Calculations with SevenNet-0 in SevenNet 0.13.0 were run on one candidate at a time to find which of 12 crystals that contain oxygen had a maximum zone-centre phonon frequency without LO shift of 804.8 cm⁻¹, within 20.0 cm⁻¹. For each candidate, the mean atomic mass was known beforehand:

| candidate | mean atomic mass (u) |
|---|---|
| TiPbSeO2 (P4/mmm) | 73 |
| GaPO4 (I-4) | 27 |
| TaNbPb2O6 (P4/mmm) | 78 |
| LaTaSn2O6 (R-3) | 65 |
| Sb4TeSO4 (Cmmm) | 71 |
| La2ScTiO6 (R-3) | 47 |
| WMoO6 (P4mm) | 47 |
| BaPbO3 (cubic perovskite) | 79 |
| Zr3Hf2O10 (C2/m) | 53 |
| AlGaCu2O4 (P2/m) | 36 |
| LiHf2AlO6 (P4/mmm) | 49 |
| La5YO9 (P3m1) | 62 |

The choice was guided by earlier results for crystals that contain oxygen: in most of them, a higher mean atomic mass came with a lower maximum zone-centre phonon frequency without LO shift.

1. The first candidate was BaPbO3, with a maximum zone-centre phonon frequency without LO shift of 488.1 cm⁻¹.
2. To bring the value up toward the target, LiHf2AlO6 was taken next for its lower mean atomic mass of 49 u. The result was 810.0 cm⁻¹.

This crystal was within the tolerance of the target, and the search ended after two runs.